**Matching a wanted band gap among crystals that contain zinc**

We look among 12 crystals that contain zinc for a band gap of 2.66 eV, within 0.10 eV. The band gap is computed for a single candidate at a time, using PBEsol in VASP. The atom positions and cell shapes come from an earlier relaxation with PBE.

Here are the candidates with their mean atomic mass, which is already known.

```
candidate	structure	mean atomic mass (u)
Zn3P2O8	C2/c	29.7
MnZnSeS	Cm	57.8
Zn2SO4	P2/c	32.4
ZnSnO3	R32	46.4
ScZn3Ag4	Im-3m	84.1
Mn4Zn3Au	P4/mmm	76.6
Sc3Zn2GaO8	Cm	33.1
Mg3ZnO4	P2/m	25.3
ZnAlCuSb2	Pmmm	79.9
Mg2Zn5CdO8	R3m	38.5
LiZn2Tl	I4/mmm	85.5
MgZn2Cd2CoO6	Cm	44.6
```

Earlier results give a useful hint, at least for crystals that contain zinc. The mean atomic masses and band gaps mostly move in opposite directions. So a candidate with a higher mean atomic mass likely has a smaller band gap. First up is MnZnSeS, with a band gap of 1.27 eV. That is too low. So the next crystal should have a lower mean atomic mass. We pick Zn2SO4, with 32.4 u. It gives 2.34 eV. To bring the value up, we need a lower mean atomic mass. Mg3ZnO4 has 25.3 u and gives 2.61 eV. This crystal is the one that was sought, and the search stops.